I looked for the biaxial strain in the (001) plane at which the density of TaNb3N4 (Imm2) reaches 9.69 g/cm³, within 0.03 g/cm³, by calculating it with MACE-MPA-0 in MACE 0.3.16. Only -2.4, -1.2, 0, +1.2 and +2.4 % can be used as settings.

Starting at 0 %, I obtain 9.86 g/cm³.

I found the value to be too high. As stretching a crystal usually lowers its density, the next setting to try was +1.2 %, and it gave 9.71 g/cm³. This is within the tolerance of the target, so I stopped the search here.